Using FLEUR with WC, we calculate the Fermi velocity of 8 crystals of space group P-4m2, one at a time, until one reaches 3.93 ×10⁵ m/s within 0.06 ×10⁵ m/s. We used structures previously relaxed at the PBEsol level.

The table below gives the known mean atomic mass of every candidate.

| candidate | mean atomic mass (u) |
|---|---|
| BSbN2 | 40.15 |
| TaSnC2 | 80.92 |
| MoSiC2 | 37.01 |
| WSiC2 | 58.99 |
| NbSnC2 | 58.91 |
| B2SbN | 39.35 |
| TiVC2 | 30.71 |
| AlSbAs2 | 74.65 |

For crystals of space group P-4m2, earlier results suggest that the Fermi velocity is mostly higher where the mean atomic mass is higher, and the search follows this trend.

Our first calculation, for TaSnC2, yields 5.13 ×10⁵ m/s. To bring the value down, the search moves to a lower mean atomic mass and takes NbSnC2 (58.91 u), which gives 4.21 ×10⁵ m/s. The result is above the target. Next is BSbN2, with a lower mean atomic mass of 40.15 u, giving 3.89 ×10⁵ m/s. This is the crystal we were after, which completes the search.